Dependence of the band gap of PbSe (single layer) on the biaxial strain in its plane

For PbSe (single layer), the biaxial strain in its plane is varied until the calculated band gap equals 1.639 eV within 0.007 eV. All runs use r2SCAN in VASP. Calculations are available only at the settings -1.2, 0, +1.2 and +2.4 %.

At 0 %, the first calculation yields 1.694 eV.

The first result exceeds the target. To learn which way the value changes, a second run is made at +2.4 %, and it yields 1.784 eV.

From the last two runs, a linear estimate puts the target at roughly −1.5 %. At −1.2 %, the nearest setting available, the result is 1.641 eV.

This meets the target of 1.639 eV within the tolerance, and the search concludes after three runs.